The question was at which biaxial strain in the (0001) plane the maximum zone-centre phonon frequency without LO shift of MgSiO3 (R-3) reached 745 cm⁻¹, within 3 cm⁻¹. We answered it with MACE-MPA-0 calculations in MACE. Runs were possible only at -1.5, 0, +1.5 and +3 %.

The first run was at -1.5 %. It gave 769 cm⁻¹.

The first run sat at the edge of the available settings, and its value came out too high. That left one side to search. 0 % came next and gave 752 cm⁻¹.

That moved toward the target, but too little. We went further, to +3 %. It gave 721 cm⁻¹.

One result at 0 % was on one side and one at +3 % on the other. We ran at +1.5 %, between them, and got 736 cm⁻¹.

The target of 745 cm⁻¹ fell between the results for 0 % and +1.5 %. These were neighbours among the settings. Neither came within the tolerance. The search found no setting. The nearest result was 752 cm⁻¹, for 0 %. A linear estimate put the target at about +0.7 %.